The search determines the biaxial strain in the (001) plane at which the density of Al3Ni (Pmmm) reaches 4.253 g/cm³ to within 0.004 g/cm³, using r2SCAN calculations in VASP. The runs are restricted to -1.6, -0.8, 0, +0.8 and +1.6 %.

The search starts at 0 %, with 4.217 g/cm³. The result is too low, and because stretching a crystal usually lowers its density, the correction points toward -0.8 %. The run there gives 4.224 g/cm³. A further step, to -1.6 %, yields 4.253 g/cm³. As this lies within the tolerance, no further runs are needed. The search took three runs.